What we want is the biaxial strain in the (100) plane at which CaTaNb2O6 (Amm2) has a density of states near the Fermi level of 0.427 states/eV per atom, give or take 0.007 states/eV per atom. To find it, we run PBE calculations in SIESTA. One thing to keep in mind is that the structures were relaxed beforehand with a different method, PBEsol. Before guessing, remember that the setting can only be -4.5, -3, -1.5 and 0 %, because those are the runs we are able to do.

First we try 0 %, which gives 0.278 states/eV per atom.

Because the first run used an extreme setting and undershot, every remaining candidate lies on the same side. Next up is -1.5 %, and it comes out at 0.351 states/eV per atom.

If the change were linear, the target would be at about -3.1 %. Nearest to that is -3 %, and the run there gives 0.426 states/eV per atom.

Close enough to 0.427 states/eV per atom, and the search ends after three runs.

To keep track, the table below lists every run in the order we made them.

| strain (%) | DOS within 0.2 eV of the Fermi level (states/eV per atom) |
|---|---|
| 0 | 0.278 |
| -1.5 | 0.351 |
| -3 | 0.426 |